This workflow looks for the share of Cl replaced by Br that brings the volume per atom of Cs2CdPbCl6 (P4/mmm) to 36.658 Å³, with a tolerance of 0.300 Å³. The calculations use PBE in VASP. Calculations are possible at 0, 33.3, 50, 83.3 and 100 %. Settings in between these values are not covered.

The search starts at 0 %, where the result is 33.810 Å³. The first run used the setting at one end of the available range, and its result was too low. Only settings on one side of it remain, so the next run uses 50 %, which gives 36.648 Å³. This value matches 36.658 Å³ within the tolerance, which ends the search.